The question addressed here is which of 10 crystals of space group R3m has a band gap of 2.20 eV, within 0.09 eV. The band gap is calculated with HSE06 in VASP 6.6.1, one candidate at a time. Prior to these calculations, all structures were relaxed with r2SCAN. The known mean atomic masses of the candidates are listed in the table below.

```
candidate     mean atomic mass (u)
YSc2In2N5                       48
Ge4SnTe2S3                      76
Bi7Sb                          198
Al2Ga5Bi3As4                    95
HgO                            108
CdO                             64
Al2In3AsP4                      60
ScAlSb2O6                       41
Ga3AlAs4                        67
Sn4Se3S5                        73
```

The choice is guided by earlier results for crystals of space group R3m, in which those with a higher mean atomic mass mostly have a smaller band gap.

Starting with Sn4Se3S5, the calculation gives a band gap of 1.42 eV. Since the value is too low, a candidate with a lower mean atomic mass follows, namely YSc2In2N5 with 48 u. The calculation gives 2.26 eV. The search is complete, since this crystal meets the target, 2.20 eV.